The question considered here is which of 11 crystals that contain gallium has an estimated Vickers hardness of 4.23 GPa, within 0.10 GPa. The estimated Vickers hardness is calculated for one candidate at a time with PBE in the unnamed plane-wave code. Previous calculations have established the formation energy of all candidates. The values are collected in the table that follows.

```
candidate	structure	formation energy (eV/atom)
GaIn3As2P2	R3m	-0.2603
Ga3As2P	I-4m2	-0.3685
Al5GaAs3P3	P31m	-0.5166
Al5GaSb6	P31m	-0.1635
Ga4SbAsP2	Amm2	-0.2893
Ga6Sb2AsP3	C2	-0.2715
AlGaAsN	Pmm2	-0.3202
GaIn2Sb2As	P3m1	-0.1503
Ga3In2N5	C2	-0.1849
Ga7Sb3As3P	P1	-0.2538
GaAlSb2	Pmn2_1	-0.1649
```

Earlier results for crystals that contain gallium show that those with a higher formation energy mostly have a lower estimated Vickers hardness. This guides the choice of candidates. The search begins with GaIn2Sb2As. Its estimated Vickers hardness is calculated to be 3.50 GPa. Since the value is too low, Ga3In2N5 is calculated next, its formation energy (−0.1849 eV/atom) being lower. The result is 11.75 GPa. A straight line through the preceding two results points to a formation energy of about −0.1534 eV/atom. The candidate nearest this value is Al5GaSb6 (−0.1635 eV/atom), for which 4.30 GPa is obtained. The search thus ends with this crystal, whose value matches the target of 4.23 GPa within the tolerance.